At which biaxial strain in the (10-10) plane does the volume per atom of PtS2 (CdI2 type) reach 17.48 Å³, within 0.07 Å³? This question is answered by calculations with SevenNet-l3i5+D3(BJ) in SevenNet. Each run must use one of the following settings: -3, -1.5, 0 and +1.5 %.

Starting at 0 %, the value comes out as 17.68 Å³.
Because the current value is too high and stretching a crystal usually gives it more volume, the setting is moved accordingly. The run at -1.5 % gives 17.35 Å³.
Although the target of 17.48 Å³ lies between the results for -1.5 % and 0 %, which are adjacent among the available settings, neither is close enough. Setting -1.5 % comes closest, with 17.35 Å³. Interpolating linearly, the target would be reached at about -0.9 %.